**Finding the biaxial strain in the (0001) plane that gives Ti2ZnGeO6 (R3) a wanted band gap**

The question here concerns Ti2ZnGeO6 (R3): what biaxial strain in the (0001) plane brings its band gap to 1.35 eV, give or take 0.02 eV? Calculations with PBE, carried out in the unnamed code, provide the answer. The settings available for the runs are limited to -3, -2, -1 and 0 %.

The first run, at 0 %, gives 1.58 eV.

The first run already used a setting at one end of the available range, and its value came out too high. Only settings on one side of it are therefore left to try, so the search moves on to −1 %, which gives 1.48 eV.

From the last two points, a straight line hits the target at about −2.3 %. Running at −2 %, as close as the settings allow, yields 1.36 eV.

The result is close enough to the target value of 1.35 eV to fall within the tolerance, and the search is complete after three runs.

The runs described above are gathered in the table that follows, arranged in the order in which they were performed.

| strain (%) | band gap (eV) |
|---|---|
| 0 | 1.58 |
| −1 | 1.48 |
| −2 | 1.36 |